Calculations with PET-OMat-S in UPET were used to find the biaxial strain in the (001) plane at which ZnSnTeSe (Pm) attains a volume per atom of 29.674 Å³, within 0.100 Å³. The settings available for the runs are limited to -3, -2, -1 and 0 %.

The first run, at 0 %, gave 31.101 Å³.
The result up to this point was too high. This, together with the fact that stretching a crystal usually gives it more volume, led to -1 % being calculated next, and 30.521 Å³ was obtained.
A linear estimate from the last two runs places the target near -2.5 %. The run was made at -2 %, the closest setting available, and gave 29.940 Å³.
The direction proved correct but the step too small, and a further run at -3 % gave 29.330 Å³.
No setting was found to meet the target. Results for -3 % and -2 %, which are adjacent among the available settings, enclose 29.674 Å³, yet both lie outside the tolerance. Linear interpolation places the target near -2.4 %. The closest result, 29.940 Å³, was obtained for -2 %.